Locating a target band gap for Sr2HfTiO6 (P4/m) by varying the biaxial strain in the (001) plane

At what biaxial strain in the (001) plane does the band gap of Sr2HfTiO6 (P4/m) come to 2.44 eV, within a tolerance of 0.01 eV? This is settled by calculations at the PBE level in VASP. Calculations are, however, available only at -1.5, -0.75, 0, +0.75 and +1.5 %, so the answer must be drawn from these settings alone.

At 0 %, the calculation yields 2.38 eV.

The result lies below the target, but one run cannot indicate the direction to move. A second run at -1.5 % gives 2.44 eV.

As this is within the tolerance of the target, the search is complete, having required two runs in all.